The aim is to find, among 13 crystals that contain aluminium, a crystal whose density is 3.86 g/cm³ to within 0.20 g/cm³. Candidates were calculated one after another using RPBE in VASP. The known mean atomic masses of the candidates are as follows.

```
candidate	mean atomic mass (u)
Al6CuIr (P-6m2)	52
ScAl2GaO6 (I-42m)	26
ScAl3N4 (Pm-3m)	23
AlRu (CsCl type)	64
Al2GaBiSb4 (P-4m2)	102
YAlO3 (R-3)	33
Hf3Ti3Al2Ni (Amm2)	88
TiAl2PbO6 (I-42m)	41
Al5InP6 (P31m)	36
Al2O3 (R3m)	20
AlAg (Pmmn)	67
AlGaAsN (P-6m2)	46
Sc5AlN6 (P2/m)	28
```

The selection is guided by earlier results for crystals that contain aluminium: in these, a higher mean atomic mass mostly goes with a higher density.

For Al2GaBiSb4, the first candidate, the calculated density is 4.94 g/cm³. To lower the result, a candidate with a lower mean atomic mass is needed. Hf3Ti3Al2Ni, at 88 u, gives 7.90 g/cm³. The result for Hf3Ti3Al2Ni does not follow the expected trend and moves away from the target. The mean atomic mass is therefore only a partial guide, and further candidates are considered. The next candidate is ScAl3N4, selected for its lower mean atomic mass of 23 u, since the previous value was too high. Its result is 3.95 g/cm³. This crystal meets the target within the tolerance and is the one sought.